CdSnO3 (R32): finding the biaxial strain in the (11-20) plane that gives the wanted minimum direct gap

Target: a minimum direct gap of 1.730 eV for CdSnO3 (R32), within 0.020 eV. To get there, the biaxial strain in the (11-20) plane is changed and each run is calculated in GPAW 26.7.0 with HSE06@PBE. Before these calculations, all structures had been relaxed using PBE. The available settings are 0, +1, +2 and +3 %, and no others can be run.

Beginning with 0 %, the value comes out at 1.938 eV.

Too high on the first run, which already used an extreme setting. The remaining choices all lie on one side. Trying +2 %: 1.735 eV.

Close enough to 1.730 eV. Stopped after two runs.